We require the pressure that brings the basal-plane Drude plasma energy of Tl (hcp) to 7.01 eV (tolerance 0.05 eV). Runs were made with SIESTA 5.4.2 at the LDA level. Before these calculations, all structures had been relaxed using PBE. For this study, calculations are possible at 0, 1.5, 3 and 4.5 GPa and at no other setting.

The initial run was made at 0 GPa and gave 6.67 eV. Because the first setting was at the edge of the range and its value was too low, the remaining settings all lie in one direction. 3 GPa follows and returns 7.39 eV. On a linear estimate the target lies at roughly 1.4 GPa, so the next run was at 1.5 GPa. It gives 7.04 eV. That lies within tolerance, and no further runs are needed.